Which of 16 crystals that contain nitrogen has an effective electron mass of 0.90 mₑ, within 0.03 mₑ? The effective electron mass was calculated for one candidate at a time with PBEsol in Quantum ESPRESSO 7.5. The following table lists the band gap of each candidate, taken from earlier calculations.

| candidate | band gap (eV) |
|---|---|
| ZrZnAl2N4 (Pm) | 2.43 |
| Al2GaIn2N5 (R3m) | 0.71 |
| YAl4GaN6 (Cm) | 2.72 |
| CsTiCuN2 (P-4m2) | 0.49 |
| TiMoN2O2 (C2/m) | 1.54 |
| B5Sb2AsN2 (C2) | 0.79 |
| Y2GaBN4 (Pm) | 1.72 |
| ZrSi3Ge2N8 (Pm) | 2.56 |
| YSc2InN4 (P2/m) | 0.71 |
| Sc5InN6 (Cm) | 1.07 |
| HfSi5N8 (Pm) | 2.92 |
| GaIn2B5N8 (Pm) | 0.89 |
| TiSi5N8 (F-43m) | 3.15 |
| Cd2SiGeN4 (P2_1) | 1.36 |
| Ga3InN4 (P3m1) | 0.69 |
| Y2Sc2GaN5 (R3m) | 0.31 |

Earlier results for crystals that contain nitrogen show that those with a larger band gap mostly have a larger effective electron mass. This tendency guides the choice of the next candidate. The value obtained for ZrSi3Ge2N8, the starting candidate, is 0.58 mₑ. To raise the result, a candidate with a larger band gap is needed. TiSi5N8, at 3.15 eV, gives 1.42 mₑ. The last two results define a straight line. It reaches the target at a band gap of about 2.78 eV. Among those left, YAl4GaN6 is closest, at 2.72 eV, and gives 0.27 mₑ. Linear estimate from the last two points: target at a band gap of about 2.96 eV. Closest remaining candidate: HfSi5N8, at 2.92 eV. Result: 0.89 mₑ. This crystal meets the target within the tolerance and is the one sought.